Search over thickness of a film with (010) faces for a target surface energy in HfPdSi (Pnma)

At which thickness of a film with (010) faces does the surface energy of HfPdSi (Pnma) reach 2.251 J/m², within 0.004 J/m²? Calculations with PBE in GPAW answer this. Sampling is restricted to 3.9, 5.8, 7.8 and 9.7 Å, with nothing in between.

At 5.8 Å, the first run gives 2.228 J/m². One point cannot show which way raises the value, so a second run is made at 3.9 Å: 1.893 J/m². The last step led away from the target. Reversing to 9.7 Å gives 2.253 J/m². The target of 2.251 J/m² is met within the tolerance, and the search is complete after three runs.